Tuning the lattice parameter a of NaZn2TlF6 (Pmm2) by pressure

We looked for the pressure at which the lattice parameter a of NaZn2TlF6 (Pmm2) comes to 3.9793 Å, allowing a tolerance of 0.0050 Å. Each run used WC in GPAW. Calculations are available only at the following settings: 0, 2.5, 5 and 7.5 GPa.

At 0 GPa, the starting point, the result is 4.0514 Å.

The value so far is too high. Since pressure usually shortens the lattice parameters, the next setting to try is 2.5 GPa, which gives 4.0114 Å.

From the last two runs, a linear estimate places the target at about 4.5 GPa. At 5 GPa, the closest available setting, the result is 3.9760 Å.

That meets the target within the tolerance, which ends the search after three runs.